Calculations with MACE-MPA-0, run in MACE, are used to find the biaxial strain in the (11-20) plane that brings the mean nearest-neighbour distance of AlSb (wurtzite) to 2.706 Å, allowing 0.002 Å either way. The choice is limited, as the calculations can be carried out only at -2.4, -1.2, 0, +1.2 and +2.4 %.

Starting at +1.2 %, we obtain 2.696 Å.

At this point the value is too low. It is well established that stretching a crystal usually moves its atoms apart, so +2.4 % is the sensible next step. It gives 2.705 Å.

Close enough to the target of 2.706 Å, that result ends the search.